Finding a given maximum zone-centre phonon frequency without LO shift among crystals that contain lead

Goal: a maximum zone-centre phonon frequency without LO shift of 261 cm⁻¹, within 20 cm⁻¹, among 12 crystals that contain lead. Method PET-OMat-S, program UPET, one crystal per run.

From earlier calculations, mean nearest-neighbour distance is already available for each candidate:

| candidate | structure | mean nearest-neighbour distance (Å) |
|---|---|---|
| Ge9Pb | Imm2 | 2.524 |
| Co3Pb2 | R-3m | 2.577 |
| GePbC2 | P-4m2 | 2.099 |
| Cd3PbTe2Se2 | R3m | 2.970 |
| SnPb5Se2S4 | P1 | 2.951 |
| BaPbO3 | cubic perovskite | 2.356 |
| Zn2Pb2Se3S | Pm | 2.632 |
| SiPbC2 | P3m1 | 2.001 |
| Ni3Pt3Pb2 | P-4m2 | 2.786 |
| Sr2HfPbO6 | P4/mmm | 2.252 |
| Ge2PbC3 | P3m1 | 2.027 |
| BaTi2PbS6 | P4/mmm | 2.591 |

Guide for the search: in earlier results for crystals that contain lead, maximum zone-centre phonon frequency without LO shift mostly falls as mean nearest-neighbour distance rises, a larger mean nearest-neighbour distance going with a lower maximum zone-centre phonon frequency without LO shift.

1. Began with BaPbO3, which gives 522 cm⁻¹.
2. Above target. The next candidate, Zn2Pb2Se3S, has a larger mean nearest-neighbour distance of 2.632 Å and returns 245 cm⁻¹.

This is the crystal sought. Search closed.